To find the biaxial strain in the (001) plane at which In2ICl (Amm2) had a band gap of 2.01 eV, within 0.02 eV, a series of GLLB-SC calculations was run in GPAW 26.7.0. The structures used here had previously been relaxed with rVV10. The calculations were restricted to the settings 0, +1.2, +2.4 and +3.6 %, and no other values were accessible.

Starting at 0 %, the first result was 1.91 eV. Since the first run was at the limit of the range and gave too low a value, every remaining candidate lay on one side of it. The following run used +2.4 % and returned 2.16 eV. A linear estimate from the last two runs put the target at about +1.0 %, so the next run was made at the nearest available setting, +1.2 %. It gave 2.01 eV. This met the target within the tolerance, which concluded the search.